# Finding the biaxial strain in the (0001) plane that gives MgI2 (CdI2 type) the wanted strain normal to the plane

The goal is a strain normal to the plane of 0.804 % for MgI2 (CdI2 type), with a tolerance of 0.090 %, and the setting we vary is the biaxial strain in the (0001) plane. Each run is an r2SCAN+D3(BJ) calculation in VASP. The set of possible runs is limited to -1.6, -0.8, +0.8 and +1.6 %.

So first we try +0.8 %. That gives −0.460 %. The current value is too low. It is known that a crystal that is stretched in a plane usually gets thinner across it. Following that, the next setting is −1.6 %, with a result of 0.855 %. Since this is within the tolerance of the target value, there is no need for another run.